Goal: find the biaxial strain in the (10-10) plane at which GaInCd2O5 (P6_3/mmc) has a mean nearest-neighbour distance of 2.1012 Å, within 0.0020 Å. We use PBE calculations in VASP. Values are available at -0.8, 0, +0.8 and +1.6 %. Other settings have no entries.

We start at 0 %. This gives 2.1065 Å. So far the result is too high. We know that stretching a crystal usually moves its atoms apart. This points to -0.8 %, which gives 2.0974 Å. The results for -0.8 % and 0 % lie on either side of 2.1012 Å. No setting lies between them. Neither result is within the tolerance. The best one is -0.8 %, which gives 2.0974 Å. A straight line gives about -0.47 % for the target.